Choice of a crystal among crystals that contain bismuth by density

The task is to find, among 12 crystals that contain bismuth, one with a density of 14.96 g/cm³ within 0.40 g/cm³. Candidates are calculated one by one with PBE in VASP 6.6.1. Known values of the mean atomic mass for all candidates:

```
candidate           mean atomic mass (u)
Bi3H (P6_3/mmc)                      157
Re3Bi (Cu3Au type)                   192
ScBiTe3 (P4mm)                       127
Bi2TeO4 (I4mm)                        87
BiP3 (Cu3Au type)                     75
BBi (zinc blende)                    110
In2BiSb (R3m)                        140
Ga3Bi2N3 (R-3m)                       84
Si3Bi2Te2 (I4/mmm)                   108
Si2Bi (Cmcm)                          88
IrBi (rock salt)                     201
Al3Bi2O (P4mm)                        86
```

The search is guided by a trend seen in earlier results for crystals that contain bismuth: where the mean atomic mass is higher, the density is mostly higher as well. The calculation for Si2Bi comes first and yields 6.17 g/cm³. To raise the result, a crystal with a higher mean atomic mass is taken: IrBi (201 u). Its result is 14.94 g/cm³. This crystal meets the target of 14.96 g/cm³ within the tolerance and is the one that was looked for.